At which pressure does the volume per atom of GeSn (zinc blende) reach 26.51 Å³, within 0.10 Å³? Calculations with r2SCAN in the unnamed plane-wave code are used to answer this question. Within this study, a crystal can be computed at 0, 1.5, 3, 4.5 and 6 GPa only.

The search begins at 0 GPa, where the result is 28.78 Å³. It is well established that pressure lowers the volume per atom. As the current result was too high, the setting 1.5 GPa was the sensible next choice, and it returned 28.05 Å³. A linear estimate from the two most recent results points to roughly 4.7 GPa. The closest setting that can be used is 4.5 GPa, and it yields 26.83 Å³. Direction correct, distance too short: the next run goes on to 6 GPa and gives 26.32 Å³. None of the available settings reproduces 26.51 Å³ within the tolerance. The two adjacent settings 4.5 GPa and 6 GPa give results on either side of it. The closest is 6 GPa, at 26.32 Å³, while a straight line drawn between the two results crosses the target at approximately 5.4 GPa.